Which of 10 crystals that contain tellurium comes to an effective electron mass of 0.355 mₑ, within 0.010 mₑ, is found by calculating the candidates one after another with PBE+D4 in CP2K 2026.2. Earlier calculations already provide the minimum direct gap of each candidate, as listed below.

| candidate | minimum direct gap (eV) |
|---|---|
| Ga4TeSeS2 (R3m) | 0.311 |
| Na4SrTe2F2 (P4/mmm) | 0.729 |
| Li2Te (antifluorite) | 3.258 |
| Al4TeSeS2 (R3m) | 1.128 |
| ZnCdTeSe (Pmm2) | 0.593 |
| Sb4TeSeS2I4 (Pm) | 1.067 |
| Zn3CdHgTe5 (Cm) | 0.526 |
| CdTe (wurtzite) | 0.725 |
| ZnCd3Te2Se2 (Pm) | 0.388 |
| MgZn3CdTe5 (R3m) | 0.924 |

In earlier results for crystals that contain tellurium, the minimum direct gap and the effective electron mass have mostly risen together, so that a larger minimum direct gap meant a larger effective electron mass. The search follows this trend.

1. The calculation for ZnCdTeSe, the first candidate, gives 0.066 mₑ.
2. To bring the value up toward the target, we take Li2Te, with a larger minimum direct gap of 3.258 eV. Its result is 0.349 mₑ.

With this, the target of 0.355 mₑ is met within the tolerance, and the search among the crystals is over.